We search 12 films with (010) faces for an ionisation energy of 7.62 eV, allowing a tolerance of 0.10 eV. Each candidate is treated individually with VASP at the HSE06 level. All calculations were performed on structures previously relaxed at the PBE level. Previously calculated values of the band gap are available for all candidates and are reported in the table that follows.

| candidate | crystal structure | film | band gap (eV) |
|---|---|---|---|
| Ga3SbP2(010) | Imm2 | 6.1 Å | 0.16 |
| Sn2Pb3S5(010) | C2/m | 8.4 Å | 1.69 |
| SiGe2C3(010) | Cm | 6.4 Å | 0.67 |
| SnPbTeS(010) | Cm | 8.8 Å | 1.47 |
| Na2Au2TeSe(010) | Amm2 | 9.3 Å | 2.85 |
| KScBr4(010) | Cmmm | 21.2 Å | 3.76 |
| La2YSc2InN6(010) | – | 7 Å, La at the surface | 1.08 |
| LaBO3(010) | P2_1/m | 5.1 Å | 5.25 |
| Ge2SnTe3(010) | Cm | 6.5 Å | 0.93 |
| GaIn2Sb3(010) | Imm2 | 6.9 Å | 0.63 |
| YScInN3(010) | – | 7 Å, Y at the surface | 2.28 |
| TiO2(010) | Pbca | 13.9 Å | 3.77 |

As earlier results for films with (010) faces show, candidates whose band gap is larger usually have an ionisation energy that is higher as well. The search is steered by this trend.

For the first candidate, GaIn2Sb3(010), the calculation yields 4.86 eV. This result is too low, so a crystal with a larger band gap is chosen next: Na2Au2TeSe(010), with a band gap of 2.85 eV. It gives 5.77 eV. The value lies below the target. The next candidate, LaBO3(010), has a larger band gap of 5.25 eV and gives 7.63 eV. With this result, the desired crystal has been found after three runs in total.